This search looks for the share of In replaced by Al that brings the lattice parameter c of GaInO3 (P6_3/mmc) to 12.00 Å within 0.01 Å, using MACE 0.3.16 with MACE-MPA-0. You can choose from 0, 25, 50, 75 and 100 %. Other settings cannot be run.

Our first setting is 25 %, which gives 12.15 Å. This is too high. To find out which way the value moves, we make a second run at 50 % and get 12.09 Å. That moved in the right direction, though not far enough. The next run is at 75 %, further on, and gives 12.01 Å. The result falls within the tolerance, which completes the search.